**WO2 (rutile): volume per atom against biaxial strain in the (001) plane**

Question: at which biaxial strain in the (001) plane does the volume per atom of WO2 (rutile) reach 11.44 Å³, within 0.03 Å³? We answer this with PBE calculations in SIESTA. Runs are only possible at -0.8, 0, +0.8 and +1.6 %.

Run 1 is at 0 % and gives 11.26 Å³. The last result is too low. The relevant physics is that stretching a crystal usually gives it more volume. +1.6 % lies on the side this suggests. Its result is 11.52 Å³. From a linear estimate, the target lies at about +1.11 %. We pick +0.8 %, the nearest available setting, and get 11.39 Å³. The target of 11.44 Å³ lies between the results for +0.8 % and +1.6 %. These two settings are neighbours. Neither result falls within the tolerance. The nearest is +0.8 %, at 11.39 Å³. A linear estimate puts the matching setting at about +1.11 %.